We look for a crystal among 10 crystals that contain iridium whose maximum atomic spin moment is 1.27 μB, within 0.07 μB. The maximum atomic spin moment is calculated with LDA, using the unnamed plane-wave code, for one candidate after the other.

We start from the mean nearest-neighbour distance of each candidate, which earlier calculations have already provided:

| candidate | mean nearest-neighbour distance (Å) |
|---|---|
| CoIr3C (P4/mmm) | 2.107 |
| VIrRu2O8 (Pm) | 1.902 |
| V3IrO8 (P2/m) | 1.883 |
| Sr3CdIrO6 (R-3c) | 2.160 |
| MnAlNiIr (Pmmm) | 2.530 |
| MnIr (P4/mmm) | 2.570 |
| Sr6MgCdIr2O12 (R32) | 2.141 |
| Sr3MgIrO6 (R-3c) | 2.124 |
| FeIr (R-3m) | 2.571 |
| CoIr (R-3m) | 2.548 |

Among crystals that contain iridium, earlier results suggest that the maximum atomic spin moment is mostly larger when the mean nearest-neighbour distance is larger. The search makes use of this trend. For MnIr, the first candidate, the calculated maximum atomic spin moment is 1.53 μB. Too high. The next choice is CoIr, with a smaller mean nearest-neighbour distance of 2.548 Å, and it yields 1.30 μB. This crystal is the one we were looking for, so the search ends after two runs.